The target is a minimum direct gap of 1.31 eV for Sc2GaN3 (C2/m), to within 0.01 eV. The setting varied is strain along [100] under uniaxial stress, and each run uses PBE in Quantum ESPRESSO. Runs exist for -3, -2, -1 and 0 % only.

The first run, at 0 %, gives 1.11 eV. Too low a value at the very first setting, which lies at one end of the range, leaves settings on one side only. Of these, -1 % is tried next and gives 1.17 eV. Drawing a straight line through the two latest results puts the target near -3.3 %. At -3 %, the nearest setting, the result is 1.30 eV. The search is complete after three runs, since the result lies within the tolerance.